The question was at which strain along [1-100] under uniaxial stress the minimum direct gap of GaSe (P-6m2) reached 1.156 eV, within 0.020 eV. It was answered with PBEsol+D3(BJ) calculations in GPAW. Structural relaxation had been done beforehand with HSE06+D3. Runs were available for -3.6, -2.4, -1.2 and 0 %, and only for these.

The run at 0 % came first and yielded 0.927 eV.

The first run used a setting at one end of the range and gave a value that was too low. The search therefore moved to the only side left and tried -2.4 %, which gave 1.148 eV.

With this the target of 1.156 eV was met within the tolerance, and the search stopped.